Sought: one of 13 crystals of three elements with a shear modulus of 56.6 GPa, within 5.0 GPa. Candidates are calculated one at a time with MACE-MPA-0 in MACE 0.3.16.

The table gives the mean nearest-neighbour distance of every candidate from earlier calculations.

| candidate | structure | mean nearest-neighbour distance (Å) |
|---|---|---|
| TaMo2N3 | P-62m | 2.197 |
| Fe3Cu3Sb2 | P-4m2 | 2.678 |
| Ca3GaN3 | P4/mmm | 2.110 |
| Hf3WO8 | Cmmm | 2.093 |
| AlGaO3 | R32 | 1.911 |
| NaBiS2 | Cccm | 2.849 |
| AlIn2Sb3 | I-4m2 | 2.777 |
| InPbS2 | P4/mmm | 2.929 |
| Ta2VN3 | P-6 | 2.039 |
| HfTiN2 | P4/mmm | 2.200 |
| Hf3TiN2 | Amm2 | 2.173 |
| LuYO3 | Cm | 2.207 |
| Fe3Co4Pd5 | Pmmm | 2.613 |

Among crystals of three elements, those with a larger mean nearest-neighbour distance have mostly had a lower shear modulus in earlier results, and the search uses this.

Starting with AlGaO3 gives a shear modulus of 116.8 GPa. Too high. Next is a crystal with a larger mean nearest-neighbour distance: LuYO3, at 2.207 Å. It gives 55.8 GPa. This meets the target within the tolerance, so the search ends here with this crystal.